Using PBE in VASP, we searched for the pressure at which BAs (zinc blende) has a bulk modulus of 133 GPa, within 2 GPa. Only 0, 3, 6, 9 and 12 GPa are available as settings for the runs.

Starting at 3 GPa, we obtain 144 GPa. The value exceeds the target. A second run at 6 GPa gives 156 GPa. From a straight line through the last two results, the target lies at about 0.2 GPa. At 0 GPa, the closest setting, the value is 132 GPa. This lies within the tolerance, which ends the search after three runs.